This record follows a search for the biaxial strain in the (001) plane that brings the band gap of LiCl (rock salt) to 7.39 eV, within 0.01 eV. All runs used r2SCAN in VASP. Keep in mind that runs exist for -2, -1, 0, +1 and +2 % only.

A first calculation at 0 % yields 7.49 eV.

Too high. Since one point says nothing about the direction, we make a second run at +1 %, which gives 7.39 eV.

This is within the tolerance, so the search stops here.